# The thickness of a film with (100) faces at which CdAg2SiS4 (I-42m) reaches a given mean nearest-neighbour distance

To find the thickness of a film with (100) faces at which CdAg2SiS4 (I-42m) has a mean nearest-neighbour distance of 2.260 Å (within 0.001 Å), calculations were run with PET-MAD-S 1.6 using UPET. Within this data set, results can only be looked up at 5.5, 8.3, 11 and 13.8 Å.

Starting at 5.5 Å, the calculation gives 2.235 Å. The first run used a setting at one end of the available range, and its value came out too low. Only settings on one side of it remain, so the next run uses 11 Å. It gives 2.250 Å. The result came closer to the target but did not reach it, so the search continues to 13.8 Å. There the result is 2.259 Å. This meets the target of 2.260 Å within the tolerance. The search took three runs in total.